For NbWMo2S8 (Cm), we search for the pressure that yields a volume per atom of 16.65 Å³, allowing a deviation of 0.07 Å³. Each trial is a calculation with GFN1-xTB in tblite. The calculations, however, can only be carried out at 0, 1.5, 3, 4.5 and 6 GPa, and at no other settings.

The first run, at 6 GPa, gives 15.70 Å³. The result up to this point is too low. It is known that pressure lowers the volume per atom, so the setting has to be shifted accordingly, and with 4.5 GPa the calculation gives 15.98 Å³.

If the last two results are joined by a straight line, the target falls at about 0.9 GPa. The closest setting on offer is 1.5 GPa, which gives 16.67 Å³. The result is close enough to the target value of 16.65 Å³ to fall within the tolerance, and the search is complete after three runs.